## Finding a crystal with a target mean nearest-neighbour distance among crystals of space group P4/mmm

Our question is which of 10 crystals of space group P4/mmm has a mean nearest-neighbour distance of 2.0550 Å, allowing a tolerance of 0.0300 Å. We calculate the mean nearest-neighbour distance with PBEsol in VASP, one candidate after another.

Before calculating anything, we collect the known mean atomic mass of every candidate in a table.

```
candidate  mean atomic mass (u)
BaCr2SnO6                  45.6
CsLaNb2O7                  51.8
NbIr                      142.6
NiCu3                      62.3
CaTi2PbS6                  53.5
KN3                        20.3
SrMg4Si3                   33.6
TiRu5W4                   128.9
La2BiSb                   152.1
TaNbFe6                    76.1
```

We can let earlier results guide the search. Among crystals of space group P4/mmm, those with a higher mean atomic mass have mostly also shown a larger mean nearest-neighbour distance. We begin with NiCu3, whose mean nearest-neighbour distance comes out as 2.4827 Å. Since the result is too high, the next candidate should have a lower mean atomic mass. KN3, at 20.3 u, gives 1.6231 Å. Estimate by straight line: mean atomic mass ≈ 41.4 u. Next BaCr2SnO6 (45.6 u): 2.0617 Å. With this result we have found the crystal we were after, and no further calculations are needed. In total, the search for 2.0550 Å took three runs.